### Identifying one of the crystals that contain lithium with a specified band gap

The task is to find which of 10 crystals that contain lithium has a band gap of 2.8 eV, within 0.1 eV. The band gap is calculated for one candidate at a time with r2SCAN in VASP. Structural relaxation was carried out separately, with PBEsol, before the present calculations.

The mean atomic mass of each candidate, known beforehand, is given in the table below.

| candidate | structure | mean atomic mass (u) |
|---|---|---|
| LiAg3Pt2H4 | C2 | 72.47 |
| LiLaAu4Ge4 | P4mm | 122.42 |
| Li5AgSO2 | P4/mmm | 22.96 |
| Li7HfO6 | R3 | 23.08 |
| Li4Ti2SiPbO10 | P-4m2 | 28.82 |
| LiAlO2 | R-3m | 16.48 |
| LiAgIr2O6 | R3 | 59.52 |
| Na2Li2ScNbN4 | Pm | 25.38 |
| LiPb2BiO6 | R3 | 72.63 |
| Li2Nb3MnO8 | R3m | 33.97 |

In earlier work on crystals that contain lithium, crystals with a higher mean atomic mass have mostly shown a smaller band gap. The next candidate is chosen with this in mind. The first calculation, for LiAgIr2O6, yielded 0.0 eV. The value lies below the target. The next calculation was for LiAlO2, which has a lower mean atomic mass (16.48 u), and the result was 7.5 eV. The straight line through the two latest results met the target at a mean atomic mass of about 43.45 u, and Li2Nb3MnO8, at 33.97 u, was the nearest candidate left. It gave 0.6 eV. A linear estimate from the last two results placed the target at a mean atomic mass of about 28.39 u. The nearest candidate left was Li4Ti2SiPbO10 (28.82 u), which gave 2.3 eV. Too low. Following the rule of thumb, Li5AgSO2 was chosen next for its lower mean atomic mass of 22.96 u, and it gave 2.8 eV. This identifies the crystal in question, and no further candidates were examined.